Screening films that contain strontium by ionisation energy

Which of these 10 films that contain strontium has an ionisation energy of 7.46 eV, within 0.10 eV? We find out by running r2SCAN in the unnamed plane-wave code on one candidate at a time.

From earlier calculations we already have the band gap of each candidate, and we put them in a table.

| candidate | crystal structure | film | band gap (eV) |
|---|---|---|---|
| SrBiIO2(100) | Cmcm | 5.9 Å | 3.14 |
| SrHfO3(100) | Pnma | 11.6 Å | 4.22 |
| BaSrZn2S2O2(010) | Amm2 | 7.7 Å | 2.46 |
| Sr10N5Cl2F3(001) | – | 13 Å, Cl at the surface | 1.50 |
| SrAlGaSe4(100) | P4/nbm | 11.5 Å | 2.55 |
| SrCoGe2O6(001) | C2/c | 5.3 Å | 1.50 |
| Sr3SiO(001) | Pnma | 10.6 Å | 0.29 |
| Sr2Au2AsP(11-20) | P-6m2 | 4.4 Å | 0.93 |
| SrO2(100) | Cmcm | 12.9 Å | 2.93 |
| SrF2(110) | fluorite | 4.1 Å | 6.65 |

If we look at earlier results for films that contain strontium, a larger band gap mostly comes with a higher ionisation energy. We choose the next candidate with that in mind.

The first candidate is SrAlGaSe4(100), which gives 6.29 eV. That lands too low. We choose SrHfO3(100), which has a larger band gap of 4.22 eV, and get 6.05 eV. With SrHfO3(100), we move further from the target instead of closer. So band gap doesn't decide everything, and we go on. Since we're below the target, we try SrF2(110), with its larger band gap of 6.65 eV. It gives 7.40 eV. That matches what we want, so this crystal is our answer.